Out of 15 crystals of space group P3m1, one with a volume per atom of 22.94 Å³ is wanted, within 0.90 Å³. The volume per atom of each candidate is calculated separately, with r2SCAN in VASP. Each candidate's mean atomic mass is already available and is shown in the table below.

```
candidate   mean atomic mass (u)
ZrSi5Ge3C3                    40
In3Bi2P                      132
GaIn4B3N8                     42
Zn6TeSe3S2                    68
Zn3SiSe                       61
NbVC                          52
Hg3Te2Se                     156
Mg4TeSeS2                     46
ZnCu3S4                       48
Zn3Pb3TeS5                    92
AlAgS2                        50
Ge3Sn5Pb4                    137
Mg3Te2Se                      68
HfNbW4C6                      90
Ti3SiO8                       25
```

The selection is guided by a trend seen in earlier results for crystals of space group P3m1: a higher mean atomic mass mostly comes with a larger volume per atom. The first candidate is Mg3Te2Se, and its volume per atom comes out at 31.08 Å³. The result is above the target. We therefore move to a crystal with a lower mean atomic mass, namely Ti3SiO8 (25 u), which gives 22.33 Å³. This crystal meets the requirement, and the search ends here.